At which biaxial strain in the (110) plane does the density of AlCu (P4/mmm) come to 5.63 g/cm³, give or take 0.02 g/cm³? We answer this with r2SCAN runs in the unnamed code. The available settings are limited to -2, -1, 0, +1 and +2 %, and the answer must be sought among these.

Run 1 at 0 % gives 5.79 g/cm³. +1 % is the next setting to try, since the current value is too high and stretching a crystal usually lowers its density. It comes out at 5.70 g/cm³.

Drawing a straight line through the last two points puts the target near +1.8 %. So next is +2 %: 5.62 g/cm³. That matches 5.63 g/cm³ within the tolerance. Search finished.